Using PBEsol in VASP, we look for the strain along [100] under uniaxial stress that brings the mean nearest-neighbour distance of Ti2SiGe (P2/m) to 2.604 Å, allowing a tolerance of 0.001 Å. It should be kept in mind that the calculations were restricted to -3.6, -2.4, -1.2 and 0 %.

We begin at −2.4 %, where the calculation yields 2.607 Å.

The value lies above the target. Since one run alone cannot show the direction, we try −1.2 % next and obtain 2.604 Å. With the result now inside the tolerance, the search ends. It required two runs in all.